Search over biaxial strain in the (001) plane for Cu2AuSn (Amm2), target mean nearest-neighbour distance 2.7048 Å within 0.0010 Å, using PET-OMat-S in UPET. Choice of setting is restricted to -1, -0.5, 0, +0.5 and +1 %.

Start at -0.5 %, giving 2.6980 Å. Stretching a crystal usually moves its atoms apart. With the value too low, this points to +0.5 %, which gives 2.7096 Å. By a linear estimate the target lies at about +0.09 %. Next run at 0 %, the nearest setting: 2.7047 Å. This lies within tolerance. No further runs are needed.